# Which share of Na replaced by Mg gives Na (hcp) the bulk modulus we want?

I want the bulk modulus of Na (hcp) to come to 29.17 GPa, within 1.00 GPa, and I search for the share of Na replaced by Mg that achieves this with PET-OMAD-S calculations in UPET. I can only run the calculations at 0, 16.7, 66.7, 83.3 and 100 %, so the answer must be picked from these settings.

I begin with 0 %, which yields 8.04 GPa.

My first run already used a setting at one end of the range, and its value came out too low. That leaves only settings on one side, so I try 16.7 % next. It gives 10.19 GPa.

That step was in the right direction, though too small. At 83.3 %, further along, I get 28.77 GPa.

The result lies within the tolerance, so I am done after three runs.